**Matching a required minimum optical phonon frequency within crystals of space group P-62m**

The question is which of these 9 crystals of space group P-62m has a minimum optical phonon frequency of 51 cm⁻¹, within 3 cm⁻¹. The minimum optical phonon frequency is calculated with PET-OMat-S in UPET, one candidate at a time. Earlier calculations already provide the bulk modulus of all candidates:

```
candidate    bulk modulus (GPa)
GaNi6Si2                 186.61
Ti3Ta3SiGe2              168.34
Cs3NbAl2Ge3               26.63
NbMnB                    256.77
Ti3Ni3SiGe2              158.01
LiMg10Pb                  31.65
VPtSi                    175.03
ZrHfAl2Au2               130.04
Sc3Al3Ga2Ru               94.85
```

Earlier results for crystals of space group P-62m show that those with a higher bulk modulus mostly have a higher minimum optical phonon frequency. That guides the choice of the next candidate.

The search begins with Sc3Al3Ga2Ru, which gives 137 cm⁻¹.

To bring the value down, the next candidate has a lower bulk modulus: Cs3NbAl2Ge3 (26.63 GPa). The result is 51 cm⁻¹.

That result is within the tolerance of the target, so this is the crystal the search was after.